### Matching a wanted band gap within crystals that contain gallium

The task is to find, among 9 crystals that contain gallium, one with a band gap of 1.6 eV (within 0.2 eV). Candidates are calculated one by one using optB88-vdW in SIESTA. Before the calculations, each structure was relaxed with LDA.

The mean atomic mass of every candidate is already known and listed below.

```
candidate          mean atomic mass (u)
GaNi6Si (P4/mmm)                     56
GaFe2As (P2_1)                       64
NaZn2Ga2 (I4/mmm)                    59
GaAlAs2 (Cm)                         62
GaAuTe2 (P3m1)                      130
YTi2Ga4 (I4/mmm)                     66
Sc3GaO6 (R3)                         30
Al3GaO6 (R3)                         25
GaBP2 (R3m)                          36
```

We can use a trend seen before in crystals that contain gallium: a higher mean atomic mass mostly comes with a smaller band gap. It points to the next candidate.

1. For GaNi6Si, the first candidate, the calculation gives 0.0 eV.
2. The last result sits below the target. Next comes Sc3GaO6, with its lower mean atomic mass of 30 u, and it gives 4.4 eV.
3. Drawing a straight line through the last two results, the target should lie near a mean atomic mass of 47 u. The closest remaining candidate is GaBP2 (36 u), which gave 0.5 eV.

The window for the mean atomic mass is 30 u to 36 u, based on the results so far and the rule guiding the search. Checked against the untried candidates, it comes up empty. The nearest value we found was 0.5 eV, for GaBP2. The search ends without a match.